Sought: the pressure that gives Zn3CdO4 (Cm) a lattice parameter a of 12.25 Å ± 0.02 Å. Method: MACE-MPA-0. Program: MACE 0.3.16. Calculations are available only at 0, 4, 8 and 12 GPa.

The search begins at 12 GPa with a result of 12.02 Å. The result is too low. The next setting, 4 GPa, was taken on the side indicated by the fact that pressure usually shortens the lattice parameters. It gave 12.25 Å. The value of 12.25 Å at 4 GPa lies within the tolerance, and the search ends after two runs.